Calculations with PBE in SIESTA tell us at which biaxial strain in the (10-10) plane the volume per atom of LiCo6P4 (P-6m2) equals 11.42 Å³ within 0.04 Å³. Only the settings 0, +1.5, +3 and +4.5 % are available for a run, and the search stays within them.

The first run, at 0 %, gives 11.33 Å³.

The current result is too low. Since stretching a crystal usually gives it more volume, the next run moves to +1.5 %, which gives 11.55 Å³. Between 0 % and +1.5 %, which sit next to each other among the settings, the result crosses 11.42 Å³. Neither value lies within the tolerance, so the search ends without a match. 0 % gives the nearest result, 11.33 Å³. Interpolating linearly, the target falls at about +0.6 %.